### Target in-plane stress for LiRuF6 (R-3): search over biaxial strain in the (0001) plane

Task: find the biaxial strain in the (0001) plane at which the in-plane stress of LiRuF6 (R-3) reaches 0.22 GPa, within 0.04 GPa. Each run calculates the in-plane stress with PBE in Quantum ESPRESSO. Runs are possible only at -2.4, -1.2, +1.2 and +2.4 %.

The first run, at -1.2 %, gives -0.19 GPa. So far the value is too low. Given that more stretching needs more tensile stress, +1.2 % is run next and produces 0.20 GPa. This meets the target 0.22 GPa within the tolerance. The search ends here, after two runs.